The task is to tune the strain along [100] under uniaxial stress for MgZn5O6 (Cm) until its volume per atom is 12.257 Å³, give or take 0.009 Å³. Each run is a PBE calculation in Quantum ESPRESSO. The setting is limited to a fixed set. It can take -2.4, -1.2, 0, +1.2 and +2.4 %, and nothing in between.

We start at 0 %. The result is 12.303 Å³. The value so far is too high. Since stretching a crystal usually gives it more volume, the next setting is -2.4 %. It gives 12.206 Å³.

Draw a straight line through the last two points. It hits the target near -1.1 %. The next run is at -1.2 % and gives 12.256 Å³. The result lies within the tolerance, so the search is over.